This section describes a search over 9 crystals of space group P-3m1. The target is a volume per atom of 26.16 Å³, with a tolerance of 0.50 Å³, and each volume per atom is computed with r2SCAN in VASP, one candidate at a time. Each candidate's mean atomic mass is already available and is shown in the table.

```
candidate,mean atomic mass (u)
ScAuTe2,124.28
CoPt2Si6,68.62
BaMg2N2,42.79
K2TiF6,26.67
Sc2GaInSe6,74.83
Na2AgI3,89.09
YIn5N6,62.25
Rh3Mo2,100.13
Co2IrSi6,53.18
```

To choose among the candidates, we relied on a trend seen in earlier results for crystals of space group P-3m1: a higher mean atomic mass mostly comes with a larger volume per atom.

Our first candidate, YIn5N6, gives a volume per atom of 13.00 Å³. To bring the value up, we take ScAuTe2, which has a higher mean atomic mass (124.28 u). This gives 25.99 Å³. This is within the tolerance of the target value, so this crystal is the one we wanted and no further candidates need to be checked.